Finding the biaxial strain in the (0001) plane that gives Sc2RuBiO6 (R3) the wanted density

The question was at which biaxial strain in the (0001) plane the density of Sc2RuBiO6 (R3) reached 6.37 g/cm³, within 0.01 g/cm³. I answered it with calculations using MACE-MPA-0 in MACE. The set of settings open to calculation was -1.5, -0.75, 0, +0.75 and +1.5 %, and nothing else.

My first run was at 0 %. It gave 6.41 g/cm³. With the result too high, I used the fact that stretching a crystal usually lowers its density to pick the side of the next step. +1.5 % gave 6.34 g/cm³.

From a linear estimate based on the last two runs, the target lay at about +0.86 %. I used +0.75 %, the nearest setting available, and got 6.37 g/cm³. That was within the tolerance of the target, so the search stopped there.